The task is to find the pressure at which HgBiO2 (P4mm) has a lattice parameter a of 3.919 Å, to within 0.004 Å. I use PBE in VASP for the runs. Only the following settings can be used for a run: 0, 2, 4 and 8 GPa.

My first run is at 0 GPa and gives 4.006 Å. So far the result has been too high. Pressure usually shortens the lattice parameters, which is why I chose 2 GPa for the next run. The result was 3.977 Å.

The change helped but not enough. Going on to 4 GPa, I get 3.954 Å. The straight line through the last two results crosses the target at about 7.0 GPa. At the nearest setting, 8 GPa, I get 3.920 Å. With that, the target is met and no further runs are needed.